# Searching crystals of two elements for a target effective hole mass

The task is to find which of 12 crystals of two elements has an effective hole mass of 1.125 mₑ, within 0.070 mₑ. The effective hole mass is computed with r2SCAN in VASP, one candidate at a time. The structures used here were first relaxed with PBEsol. The tabulated values were then calculated on those fixed structures. Previous calculations provide the band gap for every candidate:

\begin{tabular}{lrr}
\hline
candidate & structure & band gap (eV) \\
\hline
ZnSe & wurtzite & 2.01 \\
HfO2 & rutile & 4.55 \\
SiGe9 & Imm2 & 0.55 \\
Y2O3 & P-3m1 & 4.74 \\
SiO2 & Fddd & 6.31 \\
Si5Sn & Imm2 & 0.49 \\
AlP & wurtzite & 2.30 \\
Ta2S5 & Pmmn & 0.99 \\
Os2Si3 & Pbcn & 1.00 \\
AlN & wurtzite & 4.85 \\
Gd2O3 & P-3m1 & 4.15 \\
PdAs2 & C2/c & 0.53 \\
\hline
\end{tabular}

In earlier results for crystals of two elements, candidates with a larger band gap mostly showed a larger effective hole mass. That trend guides the selection here. Run 1: Si5Sn, giving 0.195 mₑ. To bring the value up toward the target, we try a larger band gap. AlP, at 2.30 eV, gives 0.471 mₑ. The result falls short, so we pick HfO2, with a larger band gap of 4.55 eV. Its result is 1.931 mₑ. To bring the value down toward the target, we try a smaller band gap. Gd2O3, at 4.15 eV, gives 1.022 mₑ. The search ends without a result. Its guiding rule points to a band gap in the range 4.15 eV to 4.55 eV, but the list of untried candidates contains nothing in that range. For reference, the closest value obtained was 1.022 mₑ, for Gd2O3.